This search goes through 9 crystals that contain platinum, calculating the Fermi velocity of each in turn with AM05 in Elk, until one reaches 3.97 ×10⁵ m/s within 0.05 ×10⁵ m/s. Before the calculations, each structure was relaxed with PBEsol. Listed below: the known mean atomic mass of all candidates.

\begin{tabular}{lrr}
\hline
candidate & structure & mean atomic mass (u) \\
\hline
NiPt & P4/mmm & 127 \\
InPt3 & Cu3Au type & 175 \\
PtWMo2 & P4/mmm & 143 \\
Pt3Sn & Cu3Au type & 176 \\
AuPt3 & Cu3Au type & 196 \\
Ti2PtW & P4/mmm & 119 \\
Ta2PtW & P4/mmm & 185 \\
Ti2ZnPt & P4/mmm & 89 \\
NiPdPtRu & Pmmm & 115 \\
\hline
\end{tabular}

Among crystals that contain platinum, earlier results show that a higher mean atomic mass mostly goes with a higher Fermi velocity, and the choice follows this.

First up: AuPt3, with a Fermi velocity of 4.03 ×10⁵ m/s.

With the value too high, Ta2PtW is tried next for its lower mean atomic mass of 185 u. Result: 3.95 ×10⁵ m/s.

With a result matching 3.97 ×10⁵ m/s, this crystal is the one looked for. It took two runs.